The aim here is to find the share of Ta replaced by Ti at which the density of Ta (bcc) reaches 13.561 g/cm³ within 0.600 g/cm³, using PET-OMat-S calculations in UPET. Runs are available at 0, 25, 50, 75 and 100 % and at no other settings, which means the setting in question can only be one of these.

A first calculation at 75 % yields 7.774 g/cm³. This is too low, and since one run alone does not show which way to go, a second run is made at 100 %, giving 4.611 g/cm³. A linear estimate from the last two results places the target near 29 %. The closest setting available is 25 %, where the value is 13.642 g/cm³. That is close enough to 13.561 g/cm³ to fall within the tolerance, and no further runs were needed.